The question is which of 9 crystals that contain tellurium has a volume per atom of 25.76 Å³, within 0.40 Å³. We calculate the volume per atom one candidate at a time with optB88-vdW in CP2K.

The mean atomic mass of each candidate is already known and is listed below.

```
candidate          mean atomic mass (u)
Cd6Te3Se2S (P3m1)                 103.9
Sc2GeSnTe5 (R3m)                  102.1
NaAuTe (P6_3/mmc)                 115.9
TaWTe2Se2 (P-6m2)                 129.7
GaTe (R3m)                         98.7
Ti4Te3SeC2 (Amm2)                  67.7
ZrSiTe (P4/nmm)                    82.3
TeSe3 (R-3c)                       91.1
Ba2Bi2Te5 (P-3m1)                 147.8
```

Earlier work on crystals that contain tellurium gives a useful rule of thumb: higher mean atomic mass, mostly larger volume per atom. That is what steers the next pick.

Starting with NaAuTe, we get a volume per atom of 27.58 Å³. Too high. Next is Cd6Te3Se2S, whose mean atomic mass is lower at 103.9 u, and it gives 32.52 Å³. The result for Cd6Te3Se2S moved away from the target, against the rule of thumb, so mean atomic mass is clearly not the whole story. We carry on. Since the value is too high, we try ZrSiTe, which has a lower mean atomic mass of 82.3 u. Result: 23.19 Å³. A linear estimate from the last two points lands at about 88.2 u for mean atomic mass. The closest remaining candidate is TeSe3 (91.1 u), which gives 25.86 Å³. So this is the one, and the search ends here.